One at a time, 16 crystals of three elements are calculated with PBE+U in VASP until one has a maximum atomic spin moment of 3.1 μB, within 0.2 μB.

Values of volume per atom for the candidates come from earlier calculations and are given below.

\begin{tabular}{lr}
\hline
candidate & volume per atom (Å³) \\
\hline
V2ReO6 (P4\_2/mnm) & 11.06 \\
Eu2TiNi3 (P-3) & 20.65 \\
EuGa2Ni3 (P6/mmm) & 15.80 \\
Fe2Ag14O9 (P-3) & 15.13 \\
SrFe3O4 (R-3c) & 12.89 \\
GdGa2Au2 (P4/nmm) & 20.38 \\
EuIn9Ir2 (P6/mmm) & 25.11 \\
MnPdO3 (Pmma) & 11.60 \\
LiEu2Sn7 (P-4m2) & 30.19 \\
EuIr2As2 (P3\_221) & 21.02 \\
Eu3Al2Ru6 (Im-3m) & 18.50 \\
ZnCr2O4 (I4\_1/amd) & 10.86 \\
Gd4Se3N2 (Pnnm) & 23.38 \\
Li5NiF8 (C2/m) & 10.21 \\
Gd4Ga16Co3 (P4/mmm) & 17.92 \\
Y2Mn2O7 (Fd-3m) & 11.44 \\
\hline
\end{tabular}

Among crystals of three elements, a larger volume per atom has mostly gone with a larger maximum atomic spin moment in earlier results. The search uses this as a guide, within crystals of three elements.

First candidate: GdGa2Au2. It gives 7.0 μB. Above the target, so the search moves to a smaller volume per atom. Li5NiF8, with 10.21 Å³, gives 2.3 μB. A straight line through the last two results puts the target at a volume per atom of about 11.94 Å³. Of those left, MnPdO3 comes nearest (11.60 Å³) and gives 4.5 μB. Joining the last two points with a straight line gives a volume per atom near 10.72 Å³. ZnCr2O4, with 10.86 Å³, is nearest among the rest and gives 2.9 μB. This is the crystal in question, and the search ends.